We look for a crystal among 9 crystals of space group R32 whose formation energy is −1.4931 eV/atom, to within 0.1000 eV/atom. Each candidate is calculated in turn with PBE, using SIESTA 5.4.2.

The mean atomic mass of each candidate is already known and is listed in the following table.

| candidate | mean atomic mass (u) |
|---|---|
| Ta3Nb3Sn2 | 132.4 |
| Ta3Nb3Pb2 | 154.5 |
| MgHfO3 | 50.2 |
| GaInO3 | 46.5 |
| NaLiTa2O6 | 48.8 |
| Ta3Nb3Ge2 | 120.9 |
| Ta3Nb3Si2 | 109.7 |
| SrLa2SnO6 | 58.0 |
| SrSnBi2O6 | 72.0 |

For crystals of space group R32, previous results indicate that the formation energy is mostly higher where the mean atomic mass is higher. This trend is used to choose candidates.

1. Starting with Ta3Nb3Pb2, we obtain a formation energy of 0.2395 eV/atom.
2. This is too high, so a crystal with a lower mean atomic mass is next: Ta3Nb3Ge2, whose mean atomic mass is 120.9 u. It gives −0.2042 eV/atom.
3. To bring the value down, we go to a lower mean atomic mass. The candidate SrSnBi2O6, at 72.0 u, gives −1.4541 eV/atom.

This crystal therefore meets the requirement, which completes the search.